Screening crystals of space group P3m1 that contain nitrogen for a given formation energy

This search runs through 10 crystals of space group P3m1 that contain nitrogen one at a time, calculating the formation energy with PBE+D3(BJ) in GPAW 26.7.0, until one gives -0.4395 eV/atom within 0.0400 eV/atom.

Earlier calculations give the volume per atom of each candidate:

| candidate | volume per atom (Å³) |
|---|---|
| YAgNF | 16.6 |
| MgGeN2 | 12.0 |
| AlB3AsN3 | 8.7 |
| Zn2IN | 19.5 |
| In2PN | 20.3 |
| GaIn2As2N | 22.5 |
| MgSnN2 | 14.0 |
| MgSiN2 | 10.8 |
| Ga2PN | 16.1 |
| AlB3P2N2 | 11.3 |

Earlier results for crystals of space group P3m1 that contain nitrogen show that those with a larger volume per atom mostly have a higher formation energy. This guides the choice of candidates. First, Zn2IN is calculated. Result: -0.0301 eV/atom. This is too high, so the next candidate has a smaller volume per atom: MgSnN2, with 14.0 Å³. It gives -0.3348 eV/atom. By a linear estimate, the target corresponds to a volume per atom of about 12.1 Å³. Among the remaining crystals, MgGeN2 at 12.0 Å³ is closest. It gives -0.4489 eV/atom. With this result inside the tolerance, the crystal is identified and the search is complete after three runs.